At what biaxial strain in the (001) plane does the strain normal to the plane of HfTeF2 (P4/mmm) reach −0.17 %, within 0.02 %? Calculations with TPSS in VASP answer the question. Runs were possible at a fixed set of values, namely -2, -1, +1 and +2 %.

The search begins at −1 %, which gives 0.08 %. The value stands too high at this point. Because a crystal that is stretched in a plane usually gets thinner across it, the right move is clear. The search goes to +1 %. There it finds −0.08 %. By a linear estimate, the target lies near +2.1 %. The next run uses the closest setting, +2 %. It returns −0.17 %. It lies within the tolerance of the target. No further run is needed.